The question is which of 11 crystals of space group I-4m2 has a minimum direct gap of 2.2 eV, within 0.1 eV. The minimum direct gap is calculated for one candidate at a time with r2SCAN in VASP. The mean atomic mass of each candidate is already known and is listed below.

| candidate | mean atomic mass (u) |
|---|---|
| Al3As2P | 43.63 |
| Ga2BSbAs2 | 70.31 |
| Zn5Se2S3 | 58.10 |
| ZrTiO4 | 33.85 |
| AlB2PN2 | 17.93 |
| Si2Ge | 42.93 |
| YNbSi2O8 | 30.50 |
| ScTaSiGeO8 | 37.88 |
| Cd5TeSe2S2 | 91.17 |
| Cd2HgTe3 | 134.70 |
| Ga3B2N5 | 30.08 |

The choice is guided by earlier results for crystals of space group I-4m2. In these, crystals with a higher mean atomic mass mostly have a smaller minimum direct gap. First candidate: YNbSi2O8, with a minimum direct gap of 3.2 eV. That is too high, so the next candidate should have a higher mean atomic mass: Zn5Se2S3, with 58.10 u. It gives 2.2 eV. This is the crystal that was looked for, so the search ends here.